**Matching a set minimum direct gap for AgGaS2 (I-42d) by varying the thickness of a film with (110) faces**

At which thickness of a film with (110) faces does the minimum direct gap of AgGaS2 (I-42d) come to 1.675 eV, within 0.020 eV? Calculations with rev-vdW-DF2, run in VASP 6.6.1, are used to find out. Structural relaxation was carried out separately, with r2SCAN, before these values were calculated. Runs can be carried out at 6, 8, 10 and 12 Å, and nowhere in between.

The search begins at 12 Å, which gives 1.605 eV.

With the first result too low at an end of the range, only one side of the settings was left to try. Setting 10 Å came next and yielded 1.676 eV.

That is close enough to the target of 1.675 eV, and the search stops after two runs.